At which biaxial strain in the (001) plane does the in-plane stress of InAs (zinc blende) reach −0.9 GPa, within 0.1 GPa? This was determined by GFN1-xTB calculations in tblite 0.8.0. Runs can be carried out at -2, -1, +1 and +2 % and at no other settings.

A first calculation at −1 % gives a value of −0.5 GPa.

The result up to this point is too high. Given that more stretching needs more tensile stress, the setting −2 % is taken next, and it gives −0.9 GPa.

The tolerance is satisfied with this run, which concludes the search after two runs.